Using PBE in VASP 6.6.1, we search for the pressure that brings the basal-plane Drude plasma energy of YNi2B2C (I4/mmm) to 4.74 eV, accepting any result within 0.01 eV. Only the settings 0, 3, 6 and 9 GPa are available for runs.

At 9 GPa, the starting point, the result is 4.84 eV. The first run already used the setting at the end of the range, and its value came out too high. Only settings on one side remain, so the next run used 6 GPa, which gave 4.81 eV. A linear estimate from the two most recent runs gives about −1.0 GPa. The nearest available setting is 0 GPa, which yields 4.74 eV. That result falls inside the tolerance, and the search ends after three runs.

Here is the full list of runs described in this section, in the order in which they were carried out.

```
pressure (GPa)  basal-plane Drude plasma energy (eV)
9                                               4.84
6                                               4.81
0                                               4.74
```